To find the share of Ge replaced by C for which the mean nearest-neighbour distance of Si2GeSn (P31m) equals 2.4150 Å within 0.0200 Å, we run a series of PBEsol calculations in VASP 6.6.1. We can run calculations at 0, 33.3, 66.7 and 100 %, and at no other settings.

Our first run is at 66.7 % and gives 2.0543 Å. Since the result is too low and the direction is not yet known, a second run at 0 % is needed. It yields 2.4288 Å.

The result falls within the tolerance, which completes the search in two runs. Between the runs, an interpolation suggests that 2.4150 Å is reached exactly at about 2.5 %.